For LaGaO3 (R-3c), the minimum direct gap should come to 5.30 eV, within 0.02 eV. Calculations with HSE06 in the unnamed plane-wave code determine the strain along [1-100] under uniaxial stress needed. All structures were taken after a relaxation with r2SCAN. Calculations are available only at the following settings: 0, +1.2, +2.4 and +3.6 %.

We start at 0 % and obtain 5.61 eV.

Starting at an extreme setting gave a value above the target. The remaining candidates therefore all lie on one side, and +1.2 % is tried next. The result is 5.50 eV.

From the last two runs, a linear estimate gives about +3.4 %. The closest available setting, +3.6 %, yields 5.29 eV.

The result is close enough to the target of 5.30 eV, and the search stops here.